Our question is which of 10 crystals that contain silicon has a density of 2.5 g/cm³, allowing a tolerance of 0.3 g/cm³. We calculate the density with WC in ABINIT, one candidate after another.

For each candidate the mean atomic mass is known in advance, as the following table shows.

| candidate | structure | mean atomic mass (u) |
|---|---|---|
| SiSn3 | P-4m2 | 96 |
| SiO2 | P6_222 | 20 |
| YSi2 | P6/mmm | 48 |
| WSi2 | P6/mmm | 80 |
| WSi2 | fluorite | 80 |
| WSi2 | P6_222 | 80 |
| SiGeO4 | Cmmm | 27 |
| Pt2Si | I4/mmm | 139 |
| SiC | wurtzite | 20 |
| NbSiC2 | P6_3mc | 36 |

For crystals that contain silicon, earlier results suggest that a higher mean atomic mass usually goes together with a higher density. This gives us a useful hint about which candidate to try next.

A first calculation for WSi2 (fluorite) gives 8.0 g/cm³. This is too high, so we next try a crystal with a lower mean atomic mass: SiO2, whose mean atomic mass is 20 u. It gives 2.4 g/cm³. The calculation for SiO2 gives 2.4 g/cm³, which meets the target of 2.5 g/cm³. The search took two runs.